A crystal with a chosen Debye temperature among crystals of three elements

One candidate at a time, PET-OMat-S calculations in UPET 0.3.1 give the Debye temperature of 12 crystals of three elements, until one reaches 485 K within 10 K. The table lists the volume per atom of every candidate, taken from earlier calculations.

| candidate | volume per atom (Å³) |
|---|---|
| Co2PtSi6 (P-3m1) | 13.92 |
| Al2CoNi (P2_1) | 12.19 |
| HgPb2Te3 (Imm2) | 34.79 |
| Mn2Fe2Co (I4mm) | 11.26 |
| Cd5Se4S (R3m) | 29.12 |
| CoNiAs2 (Pmma) | 14.06 |
| Zr2NCl (P-6m2) | 15.35 |
| ZrNi6Si4 (P-6m2) | 12.28 |
| YHfFe4 (F-43m) | 14.84 |
| InNi2Sb (P4/mmm) | 16.31 |
| Zn6Se5S (P3m1) | 23.06 |
| AlCuIr2 (P3m1) | 13.94 |

Among crystals of three elements, a larger volume per atom has mostly gone with a lower Debye temperature in earlier results, and the search uses this.

The first candidate is Al2CoNi, with a Debye temperature of 503 K.

The last value is too high. A larger volume per atom points to Co2PtSi6, at 13.92 Å³, which gives 391 K.

A straight line through the last two results puts the target at a volume per atom of about 12.47 Å³. Of the remaining candidates, ZrNi6Si4 comes nearest, with 12.28 Å³, and it gives 488 K.

This result lies within the tolerance, which identifies the crystal being searched for.